**Screening crystals of space group Pmn2_1 that contain oxygen for a target band gap**

Calculations with PBEsol in Quantum ESPRESSO 7.5 are run on 11 crystals of space group Pmn2_1 that contain oxygen in turn. The aim is a band gap of 2.3 eV. The tolerance is 0.1 eV. Each candidate has a mean nearest-neighbour distance from earlier calculations. These values are collected in the following table.

```
candidate  mean nearest-neighbour distance (Å)
HfTiO4                                  1.8837
NbRuO4                                  1.9332
KLaC2O6                                 1.5486
ZnBeO2                                  1.7175
NbMoO4                                  1.9773
TaNbO5                                  1.8762
TiSiO4                                  1.8228
YTi2AgO6                                1.9785
TaNbO4                                  1.9911
ScNbO4                                  1.9594
HfMoO5                                  1.8779
```

In earlier results for crystals of space group Pmn2_1 that contain oxygen, the mean nearest-neighbour distance and the band gap mostly move in opposite directions. Candidates with a larger mean nearest-neighbour distance are therefore expected to have a smaller band gap. This guides the choice.

The first candidate is NbRuO4. Its band gap comes out as 0.0 eV. The target is higher than this result. The next choice is ZnBeO2, whose mean nearest-neighbour distance is smaller, at 1.7175 Å. It gives 2.3 eV. This crystal is the one that was looked for. The search ends here.